At which pressure does the band gap of GaInO3 (P6_3/mmc) reach 1.78 eV, within 0.02 eV? To answer this I ran calculations with PBEsol+D3 in SIESTA 5.4.2. The calculations used crystal structures that had previously been relaxed with PBEsol. As it stands, we can compute results at 0, 3, 6 and 9 GPa and at no other settings.

The first run, at 6 GPa, gave 1.66 eV. Since the value was too low and the direction was not yet known, I made a second run at 0 GPa, obtaining 1.43 eV. A linear estimate based on the last two runs gives about 9.1 GPa, so I took the nearest available setting, 9 GPa. It gave 1.77 eV. With this result the target is met within the tolerance, after three runs.